The task is to find the pressure that brings the density of TiH2 (fluorite) to 3.990 g/cm³, within 0.006 g/cm³, with MACE-MPA-0 calculations in MACE. Calculations are available only at 0, 1.5, 3, 4.5 and 6 GPa.

A first calculation at 0 GPa gives 3.894 g/cm³. The result is too low, and because pressure raises the density, the search moves to 3 GPa, where the value is 3.962 g/cm³. A linear estimate from the last two runs puts the target near 4.2 GPa. The closest setting available is 4.5 GPa, which gives 3.994 g/cm³. The search thus ends after three runs, the target of 3.990 g/cm³ being met within the tolerance.